Matching a target formation energy within a set of crystals of space group I-4m2 that contain selenium

This search asks which of 11 crystals of space group I-4m2 that contain selenium reaches a formation energy of −0.512 eV/atom, within 0.020 eV/atom. The formation energy is computed for a single candidate at each step, with PBEsol in the unnamed plane-wave code.

The table below gives the known mean atomic mass of each candidate.

```
candidate   mean atomic mass (u)
In2AgBiSe2                 117.4
ZnCd4Te4Se                 110.4
Zn5Se2S3                    58.1
Hg5TeSe4                   144.6
In2CuSbSe2                  95.5
GaGeBiSe4                   95.3
Zn3Te2Se                    88.4
Mg3Te2Se                    67.8
ScGeSbSe4                   79.3
Al2CuAsSe2                  58.4
InGeBiSe4                  101.8
```

Earlier results for crystals of space group I-4m2 that contain selenium show that those with a higher mean atomic mass mostly have a higher formation energy. We use this to guide the choice. The first candidate is In2AgBiSe2, with a formation energy of −0.173 eV/atom. With the result above the target, the next choice is ScGeSbSe4, which has a lower mean atomic mass of 79.3 u. Its result is −0.671 eV/atom. Linear estimate from the last two results: a mean atomic mass of about 91.5 u. The nearest remaining candidate is Zn3Te2Se, with 88.4 u, and it gives −0.471 eV/atom. After three runs, the search ends without a match. Judging by the results so far and the rule that guided the search, the crystal we want should have a mean atomic mass between 79.3 u and 88.4 u, but none of the untried candidates falls in that range. The closest result came from Zn3Te2Se, at −0.471 eV/atom.